## Biaxial strain in the (0001) plane as a control parameter for the strain normal to the plane of GaN (wurtzite)

The target is a strain normal to the plane of 1.36 % for GaN (wurtzite), within 0.10 %. The corresponding biaxial strain in the (0001) plane is located by a sequence of Stillinger-Weber calculations in LAMMPS. The available runs are restricted to -2, -1, +1 and +2 %, and no intermediate settings can be computed.

Starting at +1 %, the calculation returns -0.67 %. The current value is too low. It is known that a crystal that is stretched in a plane usually gets thinner across it. The search therefore moves to -1 %, which yields 0.67 %. A linear estimate from the last two runs gives about -2.0 %. Since -2 % is the nearest available setting, it is used next, yielding 1.35 %. This value meets the target of 1.36 % within the tolerance, and no further run is needed.